Finding the biaxial strain in the (001) plane at which PtIrGe2 (Pmc2_1) reaches a chosen volume per atom

The task is to find the biaxial strain in the (001) plane at which PtIrGe2 (Pmc2_1) has a volume per atom of 16.1 Å³, allowing a deviation of 0.1 Å³. To do so, we perform calculations with PBEsol in VASP. It should be kept in mind that runs are possible at -1.6, -0.8, 0, +0.8 and +1.6 % and at no other settings.

At 0 %, the calculated value is 15.7 Å³. The value so far is too low. We know that stretching a crystal usually gives it more volume, so the next setting to try is +0.8 %. It gives 15.9 Å³. A straight line through the last two results reaches the target at about +1.60 %. The nearest available setting is +1.6 %, which gives 16.1 Å³. This is within the tolerance of the target, so the search ends here after three runs.